At which strain along [100] under uniaxial stress does TiNiSiGe (Pm) reach a volume per atom of 14.492 Å³, within 0.004 Å³? We settle this with PET-OMat-S calculations done in UPET. Only the settings 0, +1, +2 and +3 % are available for runs.

The first run, at 0 %, gives 14.439 Å³. Our current value was too low. Physics helps here: stretching a crystal usually gives it more volume. That fixes the side of the next setting, +1 %, and the run there gave 14.462 Å³.

Drawing a straight line through the last two results puts the target at roughly +2.3 %. The next run was therefore at +2 %, the nearest available setting, and gives 14.492 Å³. The value is within the tolerance, and we stopped the search at this point, after three runs in total.